Setting the pressure for a target shortest interatomic distance in PbI2 (2H-MoS2 type)

At which pressure does the shortest interatomic distance of PbI2 (2H-MoS2 type) reach 3.159 Å, to within 0.008 Å? Calculations with PBE+D3(BJ) in the unnamed plane-wave code answer the question. The available runs cover 0, 0.3, 0.7, 1.5, 3, 5, 7.5 and 10 GPa and nothing in between.

Starting from 0 GPa, the calculation gives 3.261 Å. So far the result is too high, and pressure usually brings the atoms closer together. That points the search toward 0.7 GPa, where the value becomes 3.241 Å. The last two results, joined by a straight line, suggest about 3.57 GPa. At 3 GPa, the nearest setting on offer, the value is 3.190 Å. Drawing a straight line through the last two points puts the target near 4.40 GPa. The closest setting we can use is 5 GPa, and it yields 3.157 Å. The value meets the target of 3.159 Å within the tolerance. The search is complete after four runs.

The table below lists every run described above, in the order in which it was made.

```json
[
  {"pressure (GPa)": 0, "shortest distance (Å)": 3.261},
  {"pressure (GPa)": 0.7, "shortest distance (Å)": 3.241},
  {"pressure (GPa)": 3, "shortest distance (Å)": 3.190},
  {"pressure (GPa)": 5, "shortest distance (Å)": 3.157}
]
```